Which share of O replaced by N brings the lattice parameter b of LiVMnO4 (Cmcm) to 8.45 Å, give or take 0.01 Å? Runs with PBEsol in the unnamed plane-wave code settle it. The available runs cover 0, 4.17, 6.25 and 12.5 % and nothing in between.

At 12.5 %, the first calculation yields 8.39 Å. The search began at one boundary of the settings, where the value proved too low. Moving to the only side left, it tries 4.17 % and finds 8.48 Å. Drawing a straight line through the last two points puts the target near 6.9 %. The closest setting we can use is 6.25 %, and it yields 8.45 Å. The value meets the target of 8.45 Å within the tolerance. The search is complete after three runs.